Tuning the refractive index of Ga2HgSe2 (R-3m) through the share of Ga replaced by Al

The aim of this part of the work was to locate the share of Ga replaced by Al for which the refractive index of Ga2HgSe2 (R-3m) equals 2.62 within a tolerance of 0.01. The calculations were carried out with r2SCAN in the unnamed plane-wave code. Since runs are possible only at 0, 25, 50, 75 and 100 %, the answer is restricted to these values.

Starting at 25 %, we obtain 2.57. Being too low, this result called for a second run to establish the direction of change. At 0 %, we obtain 2.62. The result is thus within the tolerance, and the search concluded after two runs in total.